Matching a wanted band gap among crystals of space group P1

This search runs through 10 crystals of space group P1, one PBEsol calculation in GPAW at a time, until a band gap of 1.362 eV, within 0.100 eV, turns up. The atomic positions and cell shapes are relaxed beforehand with r2SCAN. The mean atomic mass of every candidate is already known, as the table below lists.

\begin{tabular}{lr}
\hline
candidate & mean atomic mass (u) \\
\hline
ScInSiGeO7 & 33.86 \\
Na4Mg2SeS3 & 31.57 \\
ZrW3O8 & 64.23 \\
Hf2Sn2Te3Se4S & 110.43 \\
TaNb2W3 & 153.05 \\
HfSnTeSe2S & 102.47 \\
Al2Ga4As5P & 61.54 \\
Re2MoSe4 & 112.04 \\
Zr3WO8 & 48.79 \\
Na3AgGe2S6 & 42.87 \\
\hline
\end{tabular}

The search draws on a trend in earlier results for crystals of space group P1. Those with a higher mean atomic mass mostly show a smaller band gap.

First up is HfSnTeSe2S, yielding 0.584 eV.

The result falls short. The next candidate, ZrW3O8, has a lower mean atomic mass of 64.23 u and yields 0.000 eV.

The value for ZrW3O8 moves the wrong way. Other factors besides the mean atomic mass are at work, so we keep searching. Since the value lies below the target, we choose Na4Mg2SeS3 for its lower mean atomic mass, 31.57 u. Its result is 2.540 eV.

A linear estimate from the last two results points to a mean atomic mass near 46.72 u. The closest candidate left is Zr3WO8, at 48.79 u, which yields 0.000 eV.

The last two results, joined by a straight line, suggest a mean atomic mass of about 39.56 u. Among those left, Na3AgGe2S6 (42.87 u) fits best. Its result is 1.426 eV.

The result meets the target of 1.362 eV, so this crystal is the answer.